### Screening point defects in crystals that contain silicon by maximum gap near the Fermi level

Among 11 point defects in crystals that contain silicon I want to find one with a maximum gap near the Fermi level of 2.559 eV, within 0.080 eV. The maximum gap near the Fermi level is computed with r2SCAN in the unnamed plane-wave code for one candidate after another. Here is the distance to the site's neighbours of each candidate, as found in earlier calculations.

```
candidate  crystal structure                      defect  mean distance to neighbours (Å)
Si5Ge7                    C2  Sb-doped, cell of 36 atoms                             2.62
MgSiO3                  Pnma  As-doped, cell of 40 atoms                             2.29
Si2CN4                  Aea2  Ge-doped, cell of 28 atoms                             1.65
ZrSiO4              I4_1/amd   H-doped, cell of 36 atoms                             1.48
HfSiO4              I4_1/amd  Sb-doped, cell of 48 atoms                             1.93
La2Si2O7              P2_1/m                    12.5% Bi                             2.08
CaSiO3      cubic perovskite   H-doped, cell of 40 atoms                             1.84
SrCu2SiS4              I-42m  In-doped, cell of 32 atoms                             2.42
SiC                 wurtzite  Cu-doped, cell of 72 atoms                             2.00
MgZnSi2N4                 Pc   C-doped, cell of 32 atoms                             1.82
BeAg2SiS4                I-4  Sn-doped, cell of 40 atoms                             2.40
```

Earlier results tell me that, for point defects in crystals that contain silicon, the maximum gap near the Fermi level mostly goes down when the distance to the site's neighbours goes up. This guides which candidate I try next.

Starting with Sb-doped Si5Ge7, I get 0.773 eV.

The result is too low. The next candidate should have a smaller distance to the site's neighbours, so I take Cu-doped SiC, with 2.00 Å, and obtain 1.540 eV.

Since the value lies below the target, I choose a crystal with a smaller distance to the site's neighbours. This is Ge-doped Si2CN4 (1.65 Å), which gives 3.113 eV.

A linear estimate from the last two runs gives a distance to the site's neighbours of about 1.77 Å. The closest candidate still available is C-doped MgZnSi2N4, at 1.82 Å, and it comes out at 2.592 eV.

This is close enough to the target of 2.559 eV, so I stop here with this crystal after four runs.